For Ta3VS10 (Pmm2), we look for the pressure giving a lattice parameter a of 4.586 Å, accepting results within 0.004 Å. The calculations use MACE-MPA-0 in MACE 0.3.16. The workflow supports runs at the following settings only: 0, 1, 2, 3 and 4 GPa.

Starting at 0 GPa gives a value of 4.598 Å.

Because pressure usually shortens the lattice parameters and the current value is too high, the workflow selects 1 GPa as the next setting. It returns 4.578 Å. The workflow reports no suitable setting. The target, 4.586 Å, falls between the results of the adjacent settings 0 GPa and 1 GPa, and neither is within the tolerance. 1 GPa is the closer, giving 4.578 Å. A linear estimate puts the crossing at about 0.6 GPa.